This section determines the share of S replaced by Te for which MgCdS2 (Cm) attains a lattice parameter a of 14.9975 Å, to within 0.0900 Å, using PBEsol calculations in the unnamed code. For this question, the available settings are 0, 25, 50, 75 and 100 %. Runs at any setting in between cannot be made.

As a starting point, a run at 100 % yields 15.1648 Å. With the first run at an extreme setting and its value too high, all remaining choices lay on one side. Of these, 50 % was taken next. Its result was 14.2455 Å. The runs at 50 % and 100 % fall on either side of the target, and so 75 %, lying between them, is chosen next. It yields 14.7156 Å. Between the neighbouring settings 75 % and 100 %, the result passes through the target of 14.9975 Å, but neither setting itself lies within the tolerance. A straight line between their results suggests the target would be reached at about 91 %. The closest actual result is that of 100 %, namely 15.1648 Å.